**Finding the pressure that gives Sr2HfSnO6 (P4/m) a chosen lattice parameter a**

At which pressure does the lattice parameter a of Sr2HfSnO6 (P4/m) reach 5.5731 Å, within 0.0090 Å? Calculations with PBEsol in VASP 6.6.1 answer this. The search is limited to the settings 0, 4, 8 and 12 GPa, since runs are possible there and nowhere else.

A first run at 0 GPa gives 5.6917 Å. The current result is too high, and pressure usually shortens the lattice parameters. The search therefore continues with 4 GPa, which gives 5.6407 Å.

A straight line through the last two points crosses the target at about 9.3 GPa. Of the available settings, 8 GPa is nearest. It gives 5.5943 Å. The change was in the right direction but too small. Continuing to 12 GPa gives 5.5515 Å. The target of 5.5731 Å lies between the results for 8 GPa and 12 GPa, which are neighbouring settings. Neither result is within the tolerance. The closer one is 8 GPa, with 5.5943 Å. A straight line between the two results reaches the target at about 10.0 GPa.